Finding the biaxial strain in the (001) plane that gives HfTiO4 (Cmmm) a target in-plane stress

The question is which biaxial strain in the (001) plane brings the in-plane stress of HfTiO4 (Cmmm) to 5.9 GPa within 0.6 GPa. I calculate this with PBEsol in SIESTA 5.4.2. Runs were possible only at -1.6, -0.8, +0.8 and +1.6 %, so the answer is limited to these settings.

My first run is at +0.8 % and yields 3.0 GPa.

The value so far is too low. Since more stretching needs more tensile stress, I moved to +1.6 %, which gave 5.8 GPa.

This result is within the tolerance, which ends the search after two runs.